# Finding the biaxial strain in the (0001) plane at which Al3SbAs2 (P3m1) reaches a given density

Which biaxial strain in the (0001) plane gives Al3SbAs2 (P3m1) a density of 3.80 g/cm³, to within 0.01 g/cm³? Calculations with PBE in VASP 6.6.1 are used to find out. Consider only -4.5, -3, -1.5 and 0 %, since runs at any other setting are not possible here.

The run at -3 % returns 3.97 g/cm³. With the value too high, the next setting is chosen on the side indicated by the fact that stretching a crystal usually lowers its density. This is -1.5 %, and the result is 3.88 g/cm³.

A straight line through the last two runs reaches the target at about -0.2 %. The nearest available setting is 0 %, which gives 3.80 g/cm³. The tolerance is satisfied, and the search is complete.